# MnTe (NiAs type): locating a target maximum atomic spin moment as a function of biaxial strain in the (11-20) plane

This search addresses the biaxial strain in the (11-20) plane at which MnTe (NiAs type) attains a maximum atomic spin moment of 3.87 μB (tolerance 0.01 μB), using FLEUR at the WC level. Structural relaxation was performed separately, using PBEsol, before the properties were computed. Runs could be performed at 0, +1, +2 and +3 % only.

The search is started at 0 %, where 3.75 μB is obtained. The value from the first run at an extreme setting was found to be too low, which left settings on one side only. +1 % was taken next and gave 3.80 μB. A linear estimate from the last two runs places the target near +2.4 %, so the closest available setting, +2 %, is used next and yields 3.84 μB. The target is estimated at roughly +2.8 % by a straight line through the last two points. The calculation is performed at the nearest available setting, +3 %, giving 3.89 μB. No setting meets the tolerance. The neighbouring settings +2 % and +3 % give results either side of the target of 3.87 μB, but neither lies close enough. The nearer is +3 %, with 3.89 μB, and a straight line between the two results reaches 3.87 μB at about +2.6 %.

The calculations described above are collected below, ordered as they were performed.

<table>
<tr><th>strain (%)</th><th>max. spin moment of an atom (μB)</th></tr>
<tr><td>0</td><td>3.75</td></tr>
<tr><td>1</td><td>3.80</td></tr>
<tr><td>2</td><td>3.84</td></tr>
<tr><td>3</td><td>3.89</td></tr>
</table>